Locating a prescribed density among crystals that contain boron

This section reports on a search among 10 crystals that contain boron for one with a density of 15.5 g/cm³, with a tolerance of 0.3 g/cm³. Each candidate is calculated in turn with PBE+D4 in VASP 6.6.1.

The table below gives the known mean atomic mass for every candidate.

```
candidate    structure  mean atomic mass (u)
BN            wurtzite                 12.41
HfB2            P6/mmm                 66.70
TiB2            P6/mmm                 23.16
ZrB2            P6/mmm                 37.61
BAs        zinc blende                 42.87
LaB6             Pm-3m                 29.11
BP         zinc blende                 20.89
NaB          rock salt                 16.90
ZrB             P4/mmm                 51.02
CePt3B            P4mm                147.23
```

The choice among the candidates draws on earlier results for crystals that contain boron, in which those with a higher mean atomic mass mostly also have a higher density.

The first candidate is NaB, whose density comes out as 1.5 g/cm³.

Since the value falls short of the target, the next candidate was chosen with a higher mean atomic mass. This is CePt3B, at 147.23 u, and the result was 15.3 g/cm³.

This crystal is therefore the one sought, and the search is concluded after two runs.